At which strain along [11-20] under uniaxial stress does the transverse strain of ZnHgS2 (P3m1) come to 0.71 %, within 0.07 %? The question is addressed by calculations with Stillinger-Weber, carried out in LAMMPS 22 Jul 2025. Because the runs were restricted to -2, -1, +1 and +2 %, intermediate settings are not considered here.

Starting at +1 %, the calculation returns -0.34 %. Given that a crystal that is stretched in one direction usually shrinks across it, and that the present value is too low, the setting -1 % follows. Its result is 0.34 %. According to a linear estimate from the last two runs, the target lies at about -2.1 %. A run at the nearest available setting, -2 %, gives 0.69 %. This meets the target: at -2 % the value is 0.69 %, close enough to 0.71 %, after three runs in total.